The film height of In2BrCl (single layer) is to be brought to 3.45 Å, within 0.01 Å, by adjusting the biaxial strain in its plane. Each setting is calculated with r2SCAN using GPAW 26.7.0. Calculations are available only at the following settings: 0, +1, +2 and +3 %.

The first setting tried is 0 %, and the value there is 3.55 Å. The search proceeds to +1 % and obtains 3.50 Å. This follows from the first run, made at the edge of the range, having returned too high a value, which left only one side to explore. The last two runs, joined by a straight line, point to about +2.0 %. The nearest setting that can be used is +2 %, giving 3.45 Å. That is close enough to 3.45 Å, and no further runs are made. In total three runs were needed.